### Finding a target electron affinity among films that contain antimony

We calculate the electron affinity of 11 films that contain antimony one by one with PBEsol in Quantum ESPRESSO 7.5 until one lands within 0.1 eV of 4.3 eV.

We already know the band gap of each candidate from earlier calculations, listed here.

| candidate | crystal structure | film | band gap (eV) |
|---|---|---|---|
| In3Sb2As(11-20) | P3m1 | 4.5 Å | 1.181 |
| In5SbAs3P(11-20) | R3m | 8.7 Å | 0.857 |
| Ca2SbBr(11-20) | P-6m2 | 5.3 Å | 1.484 |
| Ga5Sb3AsN(100) | – | 8 Å, N at the surface | 0.735 |
| AlGaSbP(11-20) | P3m1 | 4.1 Å | 1.550 |
| Al5SbAs4(100) | I-4m2 | 8.2 Å | 0.688 |
| Al2SbP(11-20) | R3m | 10.3 Å | 0.359 |
| LiSbTe2(11-20) | P-3m1 | 8.5 Å | 0.578 |
| AlInSbAs(11-20) | R3m | 4.3 Å | 1.428 |
| Al6SbAs3P2(10-10) | P31m | 18.1 Å | 1.377 |
| In3SbP2(11-20) | P3m1 | 6.5 Å | 0.425 |

For films that contain antimony, earlier results link a larger band gap to a smaller electron affinity in most cases, and the search follows this trend.

The search begins with In3SbP2(11-20). Its electron affinity comes out at 4.6 eV.

To bring the value down, we pick a crystal with a larger band gap, Al5SbAs4(100) at 0.688 eV. It gives 4.3 eV.

That value meets the target, which identifies this crystal and ends the search.